# Finding a target mean nearest-neighbour distance among crystals of space group P6/mmm

The goal is a crystal with a mean nearest-neighbour distance of 2.5408 Å. A deviation of up to 0.0200 Å is accepted. There are 12 crystals of space group P6/mmm to choose from. We calculate them one by one with AM05 in SIESTA 5.4.2. For all candidates, the mean atomic mass is known in advance. It is given below.

```
candidate	mean atomic mass (u)
SrAu5	178.75
NaAu2	138.98
CaCu5	59.63
SrAg5	104.50
Na3N	20.74
CaAg5	96.57
Li3N	8.71
LaCu5	76.11
SrCu5	67.56
YAg5	104.71
NaIn2	84.21
NaAg2	79.58
```

The choice follows a trend seen in earlier results for crystals of space group P6/mmm. Those with a higher mean atomic mass mostly have a larger mean nearest-neighbour distance.

YAg5 is calculated first. It gives 2.8199 Å. This lies above the target. We therefore try CaCu5, whose mean atomic mass is lower, at 59.63 u. Its result is 2.5360 Å. This crystal meets the target of 2.5408 Å. No more candidates need testing.